There are 14 films with (010) faces that contain oxygen to choose from, and the goal is an ionisation energy of 6.23 eV within 0.08 eV. Candidates are calculated in turn with HSE06@PBE in GPAW 26.7.0. The crystal structures were relaxed with PBEsol beforehand, and these calculations use those geometries.

Earlier calculations give the band gap for every candidate, listed below.

```
candidate	crystal structure	film	band gap (eV)
HfO2(010)	–	8 Å, Hf at the surface	3.35
Ge2PNO(010)	Cc	12.4 Å	2.21
HfSnO4(010)	P2_1/m	5.2 Å	3.52
TeO2(010)	P2_12_12_1	9.9 Å	4.14
Mg3Cd2O5(010)	Immm	8.9 Å	3.10
MgZnO2(010)	Pmc2_1	11.2 Å	3.50
Ta2O5(010)	Pmmn	6.5 Å	3.79
Bi2O3(010)	P2_1/c	8.1 Å	3.47
Si2As2O(010)	Cmc2_1	12.6 Å	1.14
Li2HfO3(010)	C2/c	13.4 Å	4.79
Y2HfSiO7(010)	Cm	4.6 Å	4.72
NbNO(010)	P2_1/c	7.5 Å	1.94
LaYO3(010)	C2/m	5.7 Å	3.79
Li4TaAlO6(010)	Amm2	10.3 Å	5.23
```

Among films with (010) faces that contain oxygen, a larger band gap has mostly gone with a higher ionisation energy in earlier results, so the next candidate is chosen accordingly.

The search begins with Si2As2O(010), which gives 5.32 eV. To bring the value up, the next candidate has a larger band gap: Ge2PNO(010) (2.21 eV). The result is 6.22 eV. The value is acceptably close to 6.23 eV, which makes this crystal the answer.